# Thickness of a film with (11-20) faces and the minimum direct gap of ZnCd3Se4 (P3m1)

At which thickness of a film with (11-20) faces does the minimum direct gap of ZnCd3Se4 (P3m1) reach 2.230 eV, within 0.040 eV? Calculations with PBEsol in Quantum ESPRESSO answer this. We can compute results at 4.2, 6.3, 8.4 and 10.5 Å, and at no other setting.

The first run, at 6.3 Å, gives 1.830 eV. This lies below the target. To learn which way to go, a second run follows at 8.4 Å. It yields 1.638 eV. That step made things worse. The next run is on the other side, at 4.2 Å, and gives 2.251 eV. The result lies within the tolerance. No further runs are needed.